### Search for a target formation energy among crystals that contain tungsten

The question is which of 14 crystals that contain tungsten has a formation energy of -0.216 eV/atom, within 0.020 eV/atom. The formation energy is calculated with BEEF-vdW in VASP 6.6.1, one candidate at a time. The table below gives the known mean atomic mass of every candidate.

```
candidate,structure,mean atomic mass (u)
PtW3,Pm-3n,187
TaPt2W5,P-4m2,186
AlCuW,Imma,91
Ni8W,I4/mmm,73
W3N,P6_322,141
TiWSi4,F222,57
NbW2CN2,Cm,83
WP2,C2/m,82
VW,CsCl type,117
WO2,fluorite,72
VIr2W,Imma,155
Pt2WMo5,P-4m2,132
HfW2C3,P-3m1,97
Ni4WMo3Se16,C2,82
```

For crystals that contain tungsten, earlier calculations indicate that the formation energy is mostly higher where the mean atomic mass is higher. The search made use of this. Starting with TiWSi4, the calculation gives a formation energy of -0.404 eV/atom. Too low a value calls for a higher mean atomic mass, so WP2, with 82 u, follows and gives -0.328 eV/atom. A straight line through the last two results puts the target at a mean atomic mass of about 119 u. Of the remaining candidates, VW comes closest with 117 u, and it gives -0.070 eV/atom. The straight line connecting the two most recent results reaches the target at a mean atomic mass of about 97 u, so HfW2C3, with 97 u, is calculated next. It gives -0.219 eV/atom. Its result meets the target of -0.216 eV/atom within the tolerance, which identifies it as the crystal sought.